To find a crystal with an ionisation energy of 6.72 eV, within 0.05 eV, among 11 sheets that contain gallium, we calculate the ionisation energy of the candidates one by one, with PBE+D3(BJ) in the unnamed plane-wave code. Before choosing, we list the mean nearest-neighbour distance of each candidate, which earlier calculations have already provided.

<table>
<tr><th>candidate</th><th>form</th><th>mean nearest-neighbour distance (Å)</th></tr>
<tr><td>GaS</td><td>3 layers</td><td>2.3424</td></tr>
<tr><td>Ga3SeS2</td><td>2 layers</td><td>2.3683</td></tr>
<tr><td>ZnGa2S4</td><td>2 layers</td><td>2.2838</td></tr>
<tr><td>AlGaTe2</td><td>2 layers</td><td>2.5769</td></tr>
<tr><td>Ga2SeS</td><td>single layer</td><td>2.3793</td></tr>
<tr><td>Li3AlGa2S6</td><td>3 layers</td><td>2.3252</td></tr>
<tr><td>GaTeCl</td><td>2 layers</td><td>2.3512</td></tr>
<tr><td>GaInTeSe</td><td>2 layers</td><td>2.6379</td></tr>
<tr><td>Ga3Te2Se</td><td>single layer</td><td>2.5202</td></tr>
<tr><td>GaSe</td><td>turned 180°, Se over Ga</td><td>2.4602</td></tr>
<tr><td>GaIn3Se3S</td><td>single layer</td><td>2.5429</td></tr>
</table>

In earlier results for sheets that contain gallium, the mean nearest-neighbour distance and the ionisation energy mostly move in opposite directions: a larger mean nearest-neighbour distance tends to come with a lower ionisation energy. This informs which candidate we take.

The search begins with Ga2SeS, whose ionisation energy turns out to be 6.01 eV. Too low. The next candidate, Li3AlGa2S6, has a smaller mean nearest-neighbour distance of 2.3252 Å and gives 6.73 eV. That matches the target of 6.72 eV, so this crystal is the one sought.